Question: which of 8 crystals of three elements reaches a density of 3.985 g/cm³, to within 0.300 g/cm³? Candidates are run one after another with PET-MAD-S 1.6 in UPET. The mean atomic mass is already known for every candidate and is listed below.

| candidate | structure | mean atomic mass (u) |
|---|---|---|
| AgAuBr2 | R3m | 116.16 |
| ZrV3Rh12 | Im-3m | 92.44 |
| Li5NCl2 | R-3m | 14.95 |
| HfPtSi2 | Pmn2_1 | 107.44 |
| NaBeAs | half-Heusler | 35.64 |
| Hf2AlCu | Heusler | 111.88 |
| TiAl3N4 | P-43m | 23.11 |
| Ge6SnC | P3m1 | 70.81 |

For crystals of three elements, earlier results point to a rule: a higher mean atomic mass usually means a higher density. That guides the choice of candidates.

1. A first calculation for Hf2AlCu gives a density of 10.558 g/cm³.
2. The result is above the target, so the next candidate should have a lower mean atomic mass. NaBeAs, with 35.64 u, comes out at 3.605 g/cm³.
3. That is too low, so next comes a crystal with a higher mean atomic mass: Ge6SnC, at 70.81 u. It gives 5.581 g/cm³.

No match this time. For the target (3.985 g/cm³), the results and the selection rule point to a mean atomic mass somewhere between 35.64 u and 70.81 u, and none of the candidates left to try lies there. Closest so far: NaBeAs, with 3.605 g/cm³.